The question is at which pressure the lattice parameter c of TiMoS4 (P-6m2) reaches 11.172 Å, within 0.030 Å. Calculations with LDA in CP2K answer it. Calculations are available only at 0, 2, 4 and 6 GPa, so the answer must be chosen from these settings.

Starting at 0 GPa gives 11.740 Å.

It is known that pressure usually shortens the lattice parameters. The present value is too high, so the search moves to 4 GPa and obtains 11.315 Å.

A straight line through the two latest results gives about 5.3 GPa for the target. The nearest available setting, 6 GPa, yields 11.187 Å.

The target of 11.172 Å is thereby reached within the tolerance, after three runs in total.